The workflow calculates the formation energy of 11 crystals that contain cadmium, one at a time. It stops when a result lies within 0.050 eV/atom of -0.273 eV/atom. The calculations use PBE in VASP 6.6.1. Earlier calculations give the volume per atom for every candidate. They are listed below.

```
candidate	structure	volume per atom (Å³)
CdSnAs2	I-42d	29.467
MgZnCd2O4	Cm	14.492
MnCdSn2O6	R3	12.986
Cd4TeSeS2	Pm	29.408
Ga2Cd3Pt3	Pm	20.017
MgCdCu4O6	Cm	12.591
CdZnS2	R-3m	18.658
Zn3Cd3Te2C2	Cmm2	20.806
Mg2Zn3Cd2O7	R3m	13.565
MgZnCd2Te3Se	Pm	32.265
Cd3HgSe2S2	P3m1	28.170
```

Among crystals that contain cadmium, a larger volume per atom mostly goes with a higher formation energy. The search uses this to choose the next candidate. CdZnS2 is calculated first. It gives -0.477 eV/atom. The result lies below the target. The search moves to a larger volume per atom. The next candidate is Zn3Cd3Te2C2, with 20.806 Å³. It yields 0.437 eV/atom. The last two results define a straight line in volume per atom. This line meets the target near 19.137 Å³. Ga2Cd3Pt3 is nearest to that, at 20.017 Å³, and gives -0.277 eV/atom. This is the crystal the search was looking for. It was found after three runs.